This search looks for the biaxial strain in the (001) plane that brings the minimum optical phonon frequency of KLaRu2O6 (Amm2) to 91.1 cm⁻¹ (tolerance 0.5 cm⁻¹). Calculations use MACE-MPA-0+D3(BJ) in MACE 0.3.16. The available settings are limited to 0, +1.5, +3 and +4.5 %, and the answer must be sought among these.

The first run, at 0 %, gives 94.4 cm⁻¹.

Since the first run already used an extreme setting and its value was too high, the search can only move one way. +1.5 % is next and gives 91.1 cm⁻¹.

That matches 91.1 cm⁻¹ within the tolerance. Search finished.